Worked exercise: from a list of 8 crystals of space group Cmmm, identify one with a maximum atomic spin moment of 3.00 μB, give or take 0.06 μB. The calculations use AM05 in VASP 6.6.1 and are done one by one. Before these calculations were made, each structure was relaxed using PBEsol. The following table lists the density of states near the Fermi level of the candidates, as found in earlier calculations.

| candidate | DOS within 0.2 eV of the Fermi level (states/eV per atom) |
|---|---|
| Mn2AlB2 | 0.559 |
| MnFe3 | 1.069 |
| MnFeNiPt | 1.301 |
| MnFePdPt | 0.993 |
| TaMn3Zn4 | 0.666 |
| Fe3Co4Pt | 0.683 |
| FeCo | 0.961 |
| NbVO4 | 0.577 |

Previous results for crystals of space group Cmmm suggest that a higher density of states near the Fermi level generally accompanies a larger maximum atomic spin moment. The choice of candidate is guided by this.

For the first candidate, MnFe3, we obtain a maximum atomic spin moment of 2.21 μB. The result is below the target. The next candidate should have a higher density of states near the Fermi level, and MnFeNiPt, at 1.301 states/eV per atom, gives 3.00 μB. So this is the crystal we were seeking, and no further candidates need be examined.